At which share of Sb replaced by Bi does the lattice parameter a of B4SbAsP2 (Pmm2) reach 3.386 Å, within 0.001 Å? To answer this, we ran r2SCAN calculations in VASP 6.6.1. Runs exist for 0, 33.3, 66.7 and 100 % and for no other settings.

Starting at 100 %, we get 3.395 Å.

An extreme setting was tried first. The value there is too high. Only one direction is left open. Setting 66.7 % is run next. It yields 3.386 Å.

That is within the tolerance, so the search stops here.